# Finding the share of Te replaced by S that gives CrSiTe3 (single layer) the mean nearest-neighbour distance I want

The question is at which share of Te replaced by S the mean nearest-neighbour distance of CrSiTe3 (single layer) reaches 2.548 Å, within 0.020 Å, and PBE calculations in GPAW 26.7.0 are used to find it. We can run the calculation at 0, 16.7, 66.7, 83.3 and 100 % and at no other setting.

The search begins at 66.7 %, which gives 2.296 Å. This falls short of the target, but one point alone does not tell the direction, so the next run is at 16.7 %. It gives 2.431 Å. The change was in the right direction, though not enough of it, so the next run continues to 0 %. The result is 2.539 Å. The result is within the tolerance, which ends the search after three runs.